Finding a target band gap among crystals that contain indium

Among 11 crystals that contain indium, we look for one with a band gap of 0.32 eV, within 0.05 eV. We calculate candidates one by one with PW91 in FLEUR. Before these calculations, we relax the crystal structures with PBEsol.

For each candidate, the table gives the known mean atomic mass.

| candidate | mean atomic mass (u) |
|---|---|
| Sc3InN (Pm-3m) | 52.74 |
| Al10GaInN12 (C2/m) | 25.94 |
| Ga2InN3 (I-4m2) | 49.38 |
| InSe (Pnnm) | 96.90 |
| In3CoAu2 (P3m1) | 132.89 |
| AlGa2InS6 (R3) | 47.36 |
| ScGaIn2N4 (Cm) | 50.04 |
| NbInNi2 (P4/mmm) | 81.28 |
| ScInN2 (R3m) | 46.95 |
| GaInAs2 (P3m1) | 83.60 |
| YSc4InN6 (C2/m) | 38.97 |

The choice follows a trend seen in earlier results for crystals that contain indium. Those with a higher mean atomic mass mostly have a smaller band gap.

We begin the search with In3CoAu2 and obtain 0.00 eV. Too low. A lower mean atomic mass should help, so we try InSe (96.90 u) and get 0.31 eV. This is the crystal we are looking for, so the search stops here.